Among 9 crystals of space group P-6m2, the question is which has an effective hole mass of 1.420 mₑ, within 0.040 mₑ. To answer it, candidates are calculated in turn with LDA in GPAW. The crystal structures were relaxed beforehand with rev-vdW-DF2, a different method from the one used for the values here.

Values of the band gap for all candidates, known from earlier calculations, are given here.

| candidate | band gap (eV) |
|---|---|
| Ga2PBr | 0.70 |
| WMo3S8 | 0.80 |
| W3MoSe8 | 0.88 |
| CrWSe4 | 0.32 |
| CrMoSe4 | 0.36 |
| Mo2Te3Se | 0.33 |
| W2Te3Se | 0.39 |
| AlGaB2N4 | 1.44 |
| WMoO4 | 0.41 |

Within crystals of space group P-6m2, the effective hole mass has mostly been smaller where the band gap is larger, according to earlier results. This rule, limited to crystals of space group P-6m2, steers the choice of candidates. The first candidate is WMo3S8, with an effective hole mass of 0.779 mₑ. The value is too low. A smaller band gap should help, so CrWSe4 (0.32 eV) is next. Its result is 1.398 mₑ. This crystal meets the target of 1.420 mₑ, and the search stops after two runs.